**MgZnO2 (R3m): thickness of a film with (11-20) faces for a specified minimum direct gap**

Task: find the thickness of a film with (11-20) faces at which the minimum direct gap of MgZnO2 (R3m) reaches 2.035 eV, within 0.010 eV. Calculations with PBE in Quantum ESPRESSO 7.5 answer this. Runs are possible only at 4.9, 6.5, 8.2 and 9.8 Å.

The search begins at 4.9 Å, with a result of 2.196 eV. The first run already used a setting at the end of the range, and its value came out too high. That leaves only the settings on one side of it, so the next run uses 8.2 Å. It gives 2.040 eV. The result lies within the tolerance, and no further runs are needed.